# Finding the pressure that gives BaTi2PbO6 (Amm2) a wanted lattice parameter a

We want the lattice parameter a of BaTi2PbO6 (Amm2) to come to 7.659 Å, within 0.009 Å, by changing the pressure. Calculations with PBEsol in VASP show when it does. The choice is limited to 0, 5, 10 and 20 GPa, the only settings at which runs can be made.

A first run at 0 GPa gives 7.845 Å. The value is too high. Since pressure usually shortens the lattice parameters, the next setting to try is 10 GPa, which gives 7.753 Å.

A straight line through the last two runs reaches the target at about 20.2 GPa. The nearest available setting is 20 GPa, which gives 7.657 Å. That meets the target: 20 GPa gives 7.657 Å, after three runs.